Which of the crystals of space group R-3m has the required Fermi velocity

The problem is to find which of 14 crystals of space group R-3m has a Fermi velocity of 8.23 ×10⁵ m/s, within 0.40 ×10⁵ m/s. The Fermi velocity is calculated with PBE+D3 in CP2K, for one candidate at a time.

The volume per atom of each candidate is known from earlier calculations and is listed in the following table.

| candidate | volume per atom (Å³) |
|---|---|
| LiIn | 20.915 |
| GaAuTe2 | 24.353 |
| AlCd | 19.306 |
| Zn | 14.921 |
| As | 20.140 |
| Ag2SeS | 19.028 |
| Lu2BiP | 24.619 |
| Ag2TeSe | 22.197 |
| Lu2BiAs | 25.981 |
| Ca2N | 23.760 |
| LiZn | 13.912 |
| Mg | 22.800 |
| Lu2BiSb | 28.795 |
| LiCu | 11.776 |

Earlier results for crystals of space group R-3m show that those with a larger volume per atom mostly have a lower Fermi velocity. This guides the choice of the next candidate.

We begin with LiCu, for which the calculation gives 8.91 ×10⁵ m/s. The value lies above the target, which points to a crystal with a larger volume per atom. For Zn, with 14.921 Å³, the result is 14.53 ×10⁵ m/s. The result for Zn has moved away from the target, contrary to the rule of thumb. Evidently the volume per atom is not all that determines the outcome. The search continues. Since the value is too high, the next candidate should have a larger volume per atom. We choose GaAuTe2 (24.353 Å³), which gives 8.47 ×10⁵ m/s. The result matches the target of 8.23 ×10⁵ m/s within the tolerance, so this is the crystal we were looking for.